One at a time, 10 crystals that contain carbon are calculated with PET-OMAD-S in UPET until one gives a shear modulus of 57.4 GPa within 5.0 GPa.

For each candidate, the formation energy from earlier calculations is shown below.

| candidate | structure | formation energy (eV/atom) |
|---|---|---|
| Zr2Hf2CN3 | I4/mmm | −1.75 |
| Sc2Pb2P2C | P-6m2 | −0.14 |
| Zr3Ti3C2N4 | Pmm2 | −1.61 |
| ZrSn3C4 | P-43m | 0.58 |
| TaNb2CN2 | Immm | −1.03 |
| Si10SnC | C222 | 0.11 |
| GePb4C3 | P-4m2 | 1.26 |
| Hf2TiCN2 | P3m1 | −1.66 |
| Sc3PbC | Pm-3m | −0.76 |
| Sr2AgCBr | P4/mmm | −0.43 |

Within crystals that contain carbon, previous results link a higher formation energy mostly to a lower shear modulus. The next candidate is chosen with this in mind.

For GePb4C3, the first candidate, the calculated shear modulus is 30.4 GPa. Next is ZrSn3C4, whose formation energy of 0.58 eV/atom is lower. Its result is 56.4 GPa. This crystal is the one sought, and the search ends after two runs.